For MnFePd6 (P4/mmm), the biaxial strain in the (001) plane that gives an in-plane stress of 2.7 GPa, within 0.3 GPa, is sought here with PBEsol in VASP 6.6.1. The accessible settings are limited to -1.5, -0.75, +0.75 and +1.5 %, and no intermediate values can be run.

Starting at −1.5 %, the result is −3.6 GPa. At this stage the value is too low. Given that more stretching needs more tensile stress, −0.75 % is the setting to try next, and it gives −1.7 GPa. A straight line through the last two runs reaches the target at about +0.99 %. The nearest available setting is +0.75 %, which gives 1.5 GPa. The last two runs, joined by a straight line, put the target near +1.31 %. +1.5 % is the closest available setting and gives 2.9 GPa. With 2.9 GPa, the run at +1.5 % meets the target. In total, four runs were made.